The question is which of 11 films with (110) faces has an ionisation energy of 5.229 eV within 0.100 eV. To answer it, we calculate the ionisation energy with LDA in GPAW, taking the candidates one by one. The geometries entering these calculations come from a prior relaxation with PBEsol.

Earlier calculations provide the band gap for each of the candidates, and we collect these values in the table that follows.

```
candidate          crystal structure                     film  band gap (eV)
AlSb(110)                zinc blende                    8.7 Å           0.68
MgWO4(110)                  I4_1/amd                    9.5 Å           3.71
HgTe(110)                          –  12 Å, Te at the surface           0.36
Hf3Sn3Se2S10(110)                  –   8 Å, Se at the surface           0.66
Hg2SeS(110)                   Pmc2_1                   11.0 Å           0.40
In2Tl3I5(110)                      –  15 Å, In at the surface           0.95
PbTe(110)                  rock salt                   11.4 Å           0.21
TiO2(110)                   I4_1/amd                   10.7 Å           2.26
LiI(110)                           –  10 Å, Li at the surface           3.44
GaAlN2(110)                        –  10 Å, Al at the surface           0.58
Be5Sn5Sb4P6(110)                   –  10 Å, Sb at the surface           0.45
```

Earlier results for films with (110) faces show that those with a larger band gap mostly have a higher ionisation energy, and this guides our choice among the candidates.

We start with HgTe(110), whose ionisation energy comes out as 4.962 eV. Since the value is too low, the search turns to a larger band gap, choosing AlSb(110) (0.68 eV). It gives 5.074 eV. If we draw a straight line through the last two results, the target falls at a band gap of roughly 1.12 eV. The closest remaining candidate is In2Tl3I5(110), at 0.95 eV, which yields 5.186 eV. That falls within the tolerance, so the search ends here with this crystal after three runs.